## Band gap screening of crystals that contain aluminium

We calculate the band gap of 13 crystals that contain aluminium one by one with HSE03 in the unnamed code until one lands within 0.070 eV of 1.430 eV. We relax all structures with PBEsol before these calculations. The following table gives the mean atomic mass of every candidate.

\begin{tabular}{lr}
\hline
candidate & mean atomic mass (u) \\
\hline
Sc4AlN5 (C2/m) & 27.68 \\
Al3InSb3As (R3m) & 79.50 \\
AlGa4P5 (R3m) & 46.07 \\
Al6Sb3As2P (P3m1) & 59.00 \\
Al3GaIn2As6 (C2) & 69.15 \\
AlGa3In2As6 (C2) & 76.28 \\
AlGa2AsP2 (Imm2) & 50.55 \\
AlGa4Sb5 (R3m) & 91.47 \\
AlIn2As3 (Imm2) & 80.23 \\
AlGa5SbAs5 (P3m1) & 72.66 \\
Al2Ga2Sb2PN (P2) & 60.24 \\
Sc4AlGaIn4N10 (Pm) & 43.79 \\
Sc2AlN3 (P-3m1) & 26.49 \\
\hline
\end{tabular}

For crystals that contain aluminium, earlier results link a higher mean atomic mass to a smaller band gap in most cases, and the search follows this trend.

We start with AlGa2AsP2, which gives 1.992 eV.

Above target. Next comes Al3GaIn2As6, with a higher mean atomic mass (69.15 u), and the result is 1.469 eV.

That value meets the target, which identifies this crystal and ends the search.